Using UPET with PET-OMat-S, the substitution energy was computed candidate by candidate to find which of 12 tin-doped crystals that contain oxygen comes to 5.65 eV within 0.20 eV.

Listed below is the change in volume per atom for each candidate, as known from earlier calculations.

```
candidate	crystal structure	defect	change in volume (%)
Ca2In2O5	Ima2	Sn-doped, cell of 36 atoms	0.42
Ta2O5	Cmmm	Sn-doped, cell of 28 atoms	1.01
Li2PNO2	Cmc2_1	Sn-doped, cell of 36 atoms	6.14
ScAlO3	R3c	Sn-doped, cell of 40 atoms	3.24
Rb2PbO3	Cmc2_1	Sn-doped, cell of 36 atoms	-1.03
Al2O3	R-3	Sn-doped, cell of 40 atoms	2.65
NbAlO4	Pbcn	Sn-doped, cell of 48 atoms	2.02
ScGaCu2O4	P-3m1	Sn-doped, cell of 32 atoms	1.09
Al2GaInO6	P-3m1	Sn-doped, cell of 40 atoms	2.92
Al3BiO6	R3	Sn-doped, cell of 40 atoms	-0.82
LaAsO4	I4_1/a	Sn-doped, cell of 24 atoms	3.17
Ba2ZrTiO6	P4mm	Sn-doped, cell of 40 atoms	0.59
```

For tin-doped crystals that contain oxygen, earlier results indicate that the substitution energy is mostly higher where the change in volume per atom is larger. This relation was used to choose candidates.

For Sn-doped ScAlO3, the first candidate, the result is 5.10 eV.

Since the value is below the target, the next choice is Sn-doped Li2PNO2, whose change in volume per atom is larger at 6.14 %. The result is 5.53 eV.

This matches 5.65 eV within the tolerance, and the search ends with this crystal.